Which of 13 crystals of three elements has a formation energy of -3.108 eV/atom, within 0.100 eV/atom? I calculate the formation energy one candidate at a time with WC in SIESTA 5.4.2. The table below lists the mean nearest-neighbour distance of every candidate, taken from earlier calculations.

```
candidate  structure  mean nearest-neighbour distance (Å)
Al5GaN6         P31m                               1.9013
HfVO4             Pc                               1.8987
HgPSe2          R-3m                               2.7303
LiTa2Au         Pmmm                               2.7027
InNiCu          P3m1                               2.5407
GaAgO2          P3m1                               1.9471
AlGa3Sb4         R3m                               2.6666
BaTiS3          P4mm                               2.5390
GaIn3Sb4        Pmm2                               2.7555
CaLiGa         P-6m2                               2.9131
MgGe3O4       P2_1/m                               1.9833
LiTaO3           R3c                               1.9429
Co3Bi2S2        C2/m                               2.3128
```

Among crystals of three elements, a larger mean nearest-neighbour distance has mostly gone with a higher formation energy in earlier results. This guides which candidate I try next.

The first candidate is MgGe3O4, and its formation energy comes out as -1.491 eV/atom.

Too high. I pick HfVO4, with a smaller mean nearest-neighbour distance of 1.8987 Å, and get -3.074 eV/atom.

That puts it within the tolerance of the target, so this is the crystal sought, found after two runs.